# Finding the strain along [1-100] under uniaxial stress that gives SrMnO3 (P6_3/mmc) a chosen volume per atom

The aim here is to find the strain along [1-100] under uniaxial stress that gives SrMnO3 (P6_3/mmc) a volume per atom of 11.605 Å³, within 0.010 Å³. All runs use PBEsol, in VASP 6.6.1. The calculations cover only the settings 0, +0.8, +1.6 and +2.4 %.

Starting at +0.8 %, the value is 11.583 Å³. The next run uses +2.4 % and gives 11.685 Å³. This choice follows from the last result, which was too low, and from the fact that stretching a crystal usually gives it more volume. The target lies between the results at +0.8 % and +2.4 %. So the next run is at +1.6 %, between the two. It gives 11.634 Å³. Neither +0.8 % nor +1.6 % reaches 11.605 Å³ within the tolerance, though the target lies between their results. These two settings are neighbours, so no setting fits. Of the two, +0.8 % is closer, with 11.583 Å³. A straight line through both results meets the target near +1.15 %.